Searching crystals that contain lithium for a wanted band gap

Using PBEsol in FLEUR, candidates among 12 crystals that contain lithium are calculated one by one until one has a band gap within 0.100 eV of 2.786 eV. All structures come from an earlier relaxation with r2SCAN, a different method. Each candidate's mean atomic mass is listed here:

| candidate | mean atomic mass (u) |
|---|---|
| Li2NbBiO6 (Fm-3m) | 41.2 |
| Li2MgSnS4 (Pc) | 35.6 |
| LiIrS2 (P-3m1) | 65.8 |
| LiAgCl2 (R-3m) | 46.4 |
| Li2GaAu (F-43m) | 70.1 |
| Li2ScSbS4 (C2/m) | 38.6 |
| LiNi3Cu3Sn (Amm2) | 61.5 |
| Li2TiN2 (P-3m1) | 18.0 |
| CsLiNb2O6 (P4/mmm) | 42.2 |
| Li2PtH6 (Fm-3m) | 23.9 |
| LiCl (rock salt) | 21.2 |
| LiMgPdSn (P4_222) | 64.1 |

Earlier results for crystals that contain lithium show that those with a higher mean atomic mass mostly have a smaller band gap. This guides the choice of the next candidate.

Candidate one, CsLiNb2O6, has a band gap of 1.405 eV. Too low. Next is Li2PtH6, chosen for its lower mean atomic mass of 23.9 u, and it gives 2.758 eV. Match found. The search is complete after two runs.